**On the dependence of the mean nearest-neighbour distance of RbCl (rock salt) on share of Rb replaced by Ag**

For RbCl (rock salt), we seek the share of Rb replaced by Ag that brings the mean nearest-neighbour distance to 2.7159 Å, allowing a deviation of 0.0300 Å. The values come from UPET calculations with PET-OMAD-S. Calculations are available at 0, 25, 50, 75 and 100 % and at no other settings.

We begin at 75 %, where the calculation yields 2.8636 Å.
The value exceeds the target, but one run alone does not reveal which way the setting should change. A second run at 100 % gives 2.7230 Å.
Here the result agrees with the target of 2.7159 Å to within the tolerance, and the search closes after two runs.